### Looking through crystals of two elements for a target band gap

Which of 13 crystals of two elements has a band gap of 1.8 eV, within 0.2 eV? We calculate the band gap with DD-RSH-CAM in VASP 6.6.1, one candidate at a time. For the structure relaxation, HSE06+D3 was used, which is not the method behind the values shown here. We already have the mean atomic mass for all candidates, as listed below.

| candidate | mean atomic mass (u) |
|---|---|
| GeBr3 (R-3) | 78.1 |
| InSe (R3m) | 96.9 |
| HgI (I4/mmm) | 163.7 |
| H4C5 (P2_1/c) | 7.1 |
| AlS (P6_3/mmc) | 29.5 |
| GeCl3 (R-3) | 44.7 |
| Sb2Se3 (Pnma) | 96.1 |
| CO2 (rutile) | 14.7 |
| WS2 (R3m) | 82.7 |
| CS2 (rutile) | 25.4 |
| GaSe (P6_3/mmc) | 74.3 |
| CS2 (P4_2/mnm) | 25.4 |
| WS2 (P6_3/mmc) | 82.7 |

Earlier results for crystals of two elements show that those with a higher mean atomic mass mostly have a smaller band gap. We use this to guide the choice of the next candidate.

First, we calculate CS2 (rutile). The result is 5.9 eV.

Too high. The next choice is WS2 (R3m), with a higher mean atomic mass of 82.7 u, and it yields 1.8 eV.

That is close enough to 1.8 eV, and the search among the crystals is complete.